For Pd2Se3S (P2_1), the strain along [010] under uniaxial stress giving a volume per atom of 20.819 Å³, within 0.002 Å³, was sought. The runs used rev-vdW-DF2 in Quantum ESPRESSO. Runs were available for -1, -0.5, 0, +0.5 and +1 %, and only for these.

The first run, at -0.5 %, gave 20.901 Å³. The value was above the target. With one run only the direction was unknown, so 0 % was tried next, giving 20.857 Å³. From the last two runs, a linear estimate placed the target near +0.43 %. Since +0.5 % was the closest available setting, it was used, giving 20.824 Å³. The direction was right but the target was not yet reached, so a run at +1 % followed, giving 20.816 Å³. No setting met the tolerance. The target of 20.819 Å³ lay between the results for the neighbouring settings +0.5 % and +1 %, but neither was close enough. The closest was +1 %, with 20.816 Å³, and a straight line between the two results reached the target at about +0.81 %.

Every run mentioned above appears in the table that follows, ordered as it was carried out.

| strain (%) | volume per atom (Å³) |
|---|---|
| -0.5 | 20.901 |
| 0 | 20.857 |
| 0.5 | 20.824 |
| 1 | 20.816 |